A search over the biaxial strain in its plane for a given band gap of BN (single layer)

For BN (single layer), the question was which biaxial strain in its plane would bring the band gap to 4.60 eV, within 0.01 eV. Runs with WC in FLEUR were made to settle it. We took the crystal structures as previously relaxed with PBEsol. Only -1.5, -0.75, 0, +0.75 and +1.5 % were open to calculation, so the answer had to be chosen from among these values.

The first run, at 0 %, gave 4.66 eV.

Too high, but one run alone did not reveal which way to move. A run at -1.5 % followed and gave 4.77 eV.

The linear estimate from the last two runs was about +0.82 %. The closest setting available was +0.75 %, and it gave 4.60 eV.

This fell within the tolerance, so the search was complete after three runs.